### Determination of the biaxial strain in the (100) plane that sets the minimum direct gap of TiSnPb2O6 (Pmm2)

This section determines the biaxial strain in the (100) plane for which TiSnPb2O6 (Pmm2) has a minimum direct gap of 2.093 eV, with a tolerance of 0.020 eV. The calculations were done with VASP 6.6.1 at the PBEsol level. Runs are limited to -1, 0, +1 and +2 %.

Run 1 at 0 % gives 2.143 eV.

As the value is too high and one run gives no direction, a second calculation is performed at +2 %, with the result 1.980 eV.

A straight line through the last two runs reaches the target at about +0.6 %. The nearest available setting is +1 %, which gives 2.064 eV.

The target of 2.093 eV falls between the results for 0 % and +1 %, which are neighbouring settings, but neither result is within the tolerance. No available setting meets the target. The nearest result is 2.064 eV, from +1 %. A straight line between the two results gives 2.093 eV at about +0.6 %.

All runs are summarised below in the order of execution.

| strain (%) | minimum direct gap (eV) |
|---|---|
| 0 | 2.143 |
| 2 | 1.980 |
| 1 | 2.064 |